Goal: find, among 12 films that contain lanthanum, a crystal whose density of states near the Fermi level is 0.750 states/eV per atom within 0.050 states/eV per atom. Calculations use PBE in Quantum ESPRESSO, one candidate at a time. From earlier runs, the mean nearest-neighbour distance of each candidate is as follows.

| candidate | crystal structure | film | mean nearest-neighbour distance (Å) |
|---|---|---|---|
| LaTe(001) | rock salt | 19.5 Å | 3.1871 |
| LaC2(110) | I4/mmm | 11.2 Å | 1.7451 |
| LaIrSi3(100) | I4mm | 4.3 Å | 2.5433 |
| LaZn2InAs(100) | P4/nmm | 9.4 Å | 2.7591 |
| LaPd2As2(100) | I4/mmm | 4.3 Å | 2.5923 |
| LaRh2As2(100) | P4/nmm | 4.3 Å | 2.5538 |
| LaIr2Si2(100) | I4/mmm | 8.3 Å | 2.5121 |
| LaY(11-20) | R3m | 7.4 Å | 3.5043 |
| LaPtGe(110) | I4_1md | 7.6 Å | 2.6772 |
| La3Ga4Pd2(10-11) | – | 9 Å, Pd at the surface | 2.7085 |
| La3Y(0001) | P6_3/mmc | 6.0 Å | 3.4764 |
| LaNiBN(001) | P4/nmm | 22.4 Å | 1.9083 |

Among films that contain lanthanum, a larger mean nearest-neighbour distance has mostly gone with a higher density of states near the Fermi level in earlier results, so the choice is made with that in mind.

LaIr2Si2(100) is calculated first and gives 0.433 states/eV per atom.

With the value too low, LaZn2InAs(100) comes next for its larger mean nearest-neighbour distance of 2.7591 Å, and it gives 0.590 states/eV per atom.

The two most recent results, joined by a straight line, point to a mean nearest-neighbour distance of roughly 3.0108 Å. LaTe(001), with 3.1871 Å, is the nearest remaining candidate, and its calculation gave 0.730 states/eV per atom.

Found it. This crystal meets the tolerance after three runs.